We determine the biaxial strain in the (001) plane at which the Fermi velocity of Co3Ir (Cmmm) reaches 3.03 ×10⁵ m/s within 0.02 ×10⁵ m/s, using PBEsol calculations in the unnamed code. Calculations are available only at the following settings: -3, -1.5, 0, +1.5 and +3 %.

The search starts at -3 %, giving 3.27 ×10⁵ m/s.
An extreme setting was tried first. Its result was too high, which leaves only the settings on one side of it. Of these, -1.5 % is run next and gives 3.14 ×10⁵ m/s.
Taking the last two results as linear gives about -0.2 % for the target. The nearest available setting is 0 %, with 3.04 ×10⁵ m/s.
The target of 3.03 ×10⁵ m/s is thus reached within tolerance after three runs.